**A step-by-step screen of crystals that contain cadmium for a wanted mean nearest-neighbour distance**

This search asks which of 13 crystals that contain cadmium reaches a mean nearest-neighbour distance of 2.891 Å, with a tolerance of 0.010 Å. The calculations use PBE+D4 in CP2K and treat the candidates one by one. The table below gives the mean atomic mass of each candidate, a value we already know before the search begins.

| candidate | mean atomic mass (u) |
|---|---|
| ZnCd3Te2Se2 (Cmm2) | 101.97 |
| Cd10Te8SeS (Pm) | 112.80 |
| Ca2Cd2AsPCl2 (Pmm2) | 60.22 |
| CdS5 (Pmn2_1) | 45.45 |
| CdAg2 (P6_3/mmc) | 109.38 |
| ZnCdTe2 (P-4m2) | 108.25 |
| Cd5Te4Se (R3m) | 115.14 |
| Cd4CuAg7 (P-3m1) | 105.69 |
| Cd3HgSe2S2 (P3m1) | 94.99 |
| CdAg2 (I4/mmm) | 109.38 |
| CdAu (CsCl type) | 154.69 |
| CdTe (wurtzite) | 120.00 |
| CdCl2 (R-3m) | 61.10 |

For crystals that contain cadmium, earlier results suggest that a higher mean atomic mass usually goes together with a larger mean nearest-neighbour distance. This gives us a useful hint about which candidate to try next. A first calculation for CdCl2 gives 2.673 Å. The result is too low. Following our rule, we turn to Cd3HgSe2S2, which has a higher mean atomic mass of 94.99 u, and obtain 2.595 Å. Contrary to the rule, Cd3HgSe2S2 takes us further from the target. Clearly the mean atomic mass alone does not decide the outcome, so we carry on. To bring the value up toward the target, we pick a crystal with a higher mean atomic mass, namely CdAu with 154.69 u. It yields 2.892 Å. So this is the crystal we were looking for, with a result close enough to 2.891 Å. The search took three runs.